The question is which of 13 crystals of four elements comes within 0.200 g/cm³ of a density of 5.997 g/cm³. Calculations with PBEsol in SIESTA 5.4.2 check one candidate at a time. The table gives the known mean atomic mass of each candidate.

| candidate | structure | mean atomic mass (u) |
|---|---|---|
| RbKNb2O6 | I4mm | 41 |
| AlGa3InN5 | R3m | 42 |
| TaNb3N4O4 | Cm | 48 |
| Cd2Sn2Te3Se | C2/m | 116 |
| Cs2CuAsCl6 | Fm-3m | 62 |
| YNbCd2O6 | Fm-3m | 50 |
| TiTaSiGe | Pm | 82 |
| MgCdHg2S4 | Pmm2 | 83 |
| Zr2VCN2 | Immm | 46 |
| LaTiCoAu | Amm2 | 111 |
| Co2Pt2Si3Ge | Pm | 83 |
| AlNiCuRh | Pmm2 | 63 |
| ScAlIn2N4 | I-4m2 | 45 |

Among crystals of four elements, earlier results show that a higher mean atomic mass mostly goes with a higher density. This guides the choice. We start with Co2Pt2Si3Ge. Its density comes out as 10.200 g/cm³. That is too high, so the next candidate has a lower mean atomic mass: RbKNb2O6, at 41 u. It gives 5.166 g/cm³. A linear estimate points to a mean atomic mass of roughly 48 u. The closest remaining candidate is TaNb3N4O4, with 48 u. It yields 5.961 g/cm³. That is within the tolerance, so this crystal is the one sought. The search stops here.